To find the pressure that brings the mean nearest-neighbour distance of GaIn3Te4 (I422) to 3.0091 Å (within 0.0020 Å), a series of PBE calculations was run in GPAW. Runs are available only at 0, 0.5, 1 and 1.5 GPa.

The first run, at 0 GPa, gives 3.0306 Å. So far the value is too high, and pressure usually brings the atoms closer together. On that basis 1 GPa is next. Outcome: 3.0094 Å. This lies within tolerance of the target of 3.0091 Å, and the search ends after two runs.